Target: a mean nearest-neighbour distance of 2.447 Å, within 0.010 Å, among 14 crystals of space group I4/mmm that contain ruthenium. Candidates are calculated sequentially with PBEsol in VASP 6.6.1.

For all candidates, the mean atomic mass is available in advance:

```
candidate,mean atomic mass (u)
Co2Cu2Ru,69.2
Al6Cu2Ru,43.3
RuMo2,97.7
Al2Ru,51.7
Ta3NbRu4,130.0
NiRu2Si6,47.7
Ni4Ru5,82.2
RuGe2,82.1
Ti2RuMo2,77.7
YRu2Si2,69.4
Co2Ru3Si10,46.8
Ru2MoSi6,51.8
GdRu2Pb2,154.8
AgRu3,102.8
```

The search draws on a trend seen in earlier results for crystals of space group I4/mmm that contain ruthenium, where a higher mean atomic mass mostly comes with a larger mean nearest-neighbour distance.

For the first candidate, NiRu2Si6, the result is 2.380 Å.

Since the value is too low, Co2Cu2Ru is tried next because of its higher mean atomic mass of 69.2 u. Its result is 2.453 Å.

This crystal meets the target of 2.447 Å, which concludes the search after two runs.